The question considered here is which of 13 sheets that contain hafnium reaches an in-plane Young's modulus of 98.69 N/m to within 1.00 N/m. Calculations in VASP with PBEsol address it, candidate by candidate. Previous calculations have established the mean nearest-neighbour distance of each candidate. The table below presents these values.

| candidate | mean nearest-neighbour distance (Å) |
|---|---|
| HfSe2 | 2.654 |
| HfTi2Se6 | 2.559 |
| HfSnS4 | 2.537 |
| HfSeO | 2.293 |
| HfSn2Se6 | 2.684 |
| HfS3 | 2.327 |
| ZrHf2S6 | 2.529 |
| ZrHf2Se3S3 | 2.567 |
| HfSeS | 2.568 |
| Zr2HfSe6 | 2.659 |
| Hf3Se5S | 2.595 |
| HfS2 | 2.527 |
| Hf3Se2S4 | 2.549 |

The choice of candidates draws on earlier results for sheets that contain hafnium, which indicate that a larger mean nearest-neighbour distance mostly goes together with a lower in-plane Young's modulus. The search begins with HfSeO, for which the calculation gives 120.03 N/m. Since the result exceeds the target, the next candidate is chosen with a larger mean nearest-neighbour distance. This is HfS2, with a mean nearest-neighbour distance of 2.527 Å, and its calculation yields 81.45 N/m. Since the result falls short of the target, the next candidate is chosen with a smaller mean nearest-neighbour distance. This is HfS3, with a mean nearest-neighbour distance of 2.327 Å, and its calculation yields 98.34 N/m. The result matches the target of 98.69 N/m within the tolerance, so this crystal is identified as the one sought.